Question: which thickness of a film with (11-20) faces gives Al2GaSb3 (P3m1) an ionisation energy of 5.247 eV, within 0.010 eV? It is answered by runs with r2SCAN+rVV10 in the unnamed code. The crystal structures were relaxed beforehand with another method, PBEsol. At settings other than 4.3, 6.5, 8.7 and 10.9 Å, no runs are possible.

A first calculation at 10.9 Å yields 4.963 eV. Result of the first run: too low, at an extreme setting. That leaves the settings on one side only. Next: 8.7 Å, which gives 4.994 eV.

Right direction, too short a step: 6.5 Å is tried next and gives 5.006 eV. The last step went the right way but not far enough, so the next run is at 4.3 Å, further on. It gives 5.241 eV. That result is close enough to the target of 5.247 eV, and the search stops after four runs.